A search was undertaken among 8 sheets that contain indium for an ionisation energy of 7.2 eV, within 0.1 eV. Candidates are treated individually, with PBEsol+D3 in GPAW 26.7.0. The structures used here were relaxed beforehand with PBE+D3(BJ).

The candidates and their band gaps, as known from earlier calculations, are summarised below.

| candidate | form | band gap (eV) |
|---|---|---|
| InBiSe3 | 2 layers | 0.496 |
| InSe | 2 layers | 1.413 |
| InBr3 | 2 layers | 2.632 |
| InTe | single layer | 1.556 |
| In2SeS | 2 layers | 1.070 |
| In2PBr | single layer | 0.247 |
| GaInSe2 | 4 layers | 0.615 |
| InClO | 2 layers | 2.476 |

For sheets that contain indium, a larger band gap has mostly been accompanied by a higher ionisation energy in earlier results. This relation is used to direct the search.

The first candidate is InTe, whose ionisation energy comes out as 5.3 eV. Because the result is too low, a candidate with a larger band gap followed, namely InBr3 with 2.632 eV. The calculated value is 7.2 eV. This identifies the crystal sought, and no further candidates need to be examined.